Among 12 crystals that contain tellurium, we look for a mean nearest-neighbour distance of 2.4392 Å, within 0.0200 Å, and run PBEsol in GPAW on one candidate at a time.

The following table lists the mean atomic mass, known beforehand for every candidate.

| candidate | mean atomic mass (u) |
|---|---|
| Zn6TeSeS4 (P3m1) | 61 |
| Li2Ga2TeSe3 (C2) | 65 |
| Sr2MnTeO6 (C2/m) | 45 |
| Cd4Te3Se (P-4m2) | 114 |
| NbBiTe4 (Pmn2_1) | 135 |
| Li2AlGaTe4 (Pc) | 78 |
| BiAs3Te4Se2 (Imm2) | 110 |
| Ge2TeSe (R-3m) | 88 |
| MgTe (zinc blende) | 76 |
| Hg4TeSe2S (P-42m) | 140 |
| Sn6Te2Se3S (C2/m) | 103 |
| Na2Cd2TeC (Pmm2) | 68 |

Among crystals that contain tellurium, a higher mean atomic mass mostly goes with a larger mean nearest-neighbour distance, according to earlier results. The search uses this to pick the next candidate.

Zn6TeSeS4 comes first and gives 2.3501 Å. Since the value lies below the target, we choose a higher mean atomic mass and calculate Na2Cd2TeC (68 u), which gives 2.5335 Å. A linear estimate from the last two results suggests a mean atomic mass of about 64 u. Among those left, Li2Ga2TeSe3 is nearest, at 65 u. Its result is 2.4754 Å. After three runs, the search ends without a match. The results so far and the search rule place the mean atomic mass of the wanted crystal between 61 u and 65 u, yet none of the untried candidates falls in that range. The closest result belongs to Li2Ga2TeSe3, at 2.4754 Å.